At which pressure does Mg2TiSiO6 (R3) have a lattice parameter c of 13.6672 Å, within 0.0200 Å? To be answered by PBE calculations in CP2K 2026.2. Runs are available only at 0, 3, 6 and 9 GPa.

Initial setting 0 GPa, result 13.7698 Å. Value so far is too high. Since pressure usually shortens the lattice parameters, the next setting is 6 GPa, which gives 13.5512 Å. Estimate by straight line: 2.8 GPa. Next run at 3 GPa: 13.6565 Å. At 3 GPa: 13.6565 Å. Meets 13.6672 Å. Search closed after three runs.